For Mg2SiSnN4 (I-4), we search for the share of Mg replaced by Zn that yields a lattice parameter a of 4.6665 Å, allowing a deviation of 0.0050 Å. Each trial is a calculation with PBE in VASP 6.6.1. Runs can be made at 0, 25, 50, 75 and 100 %, but not at values in between or beyond these.

At 25 %, the initial run gives a value of 4.7205 Å. The result is too high, but a single run leaves the direction open. A second calculation at 75 % gives 4.6683 Å. With this result inside the tolerance, the search stops, having taken two runs in total.